The question is at which biaxial strain in the (001) plane the strain normal to the plane of HfCoNiSi2 (I-4m2) reaches 1.09 %, within 0.20 %. I answered it with PBEsol calculations in GPAW. For this one, runs can be done at -2.4, -1.2, +1.2 and +2.4 % and nowhere in between.

I started at −2.4 %, which gives 2.39 %.

At this point the result is too high. The physics helps here: a crystal that is stretched in a plane usually gets thinner across it. So −1.2 % is the sensible next step, and it returns 1.20 %.

That is within the tolerance, so the search stops here.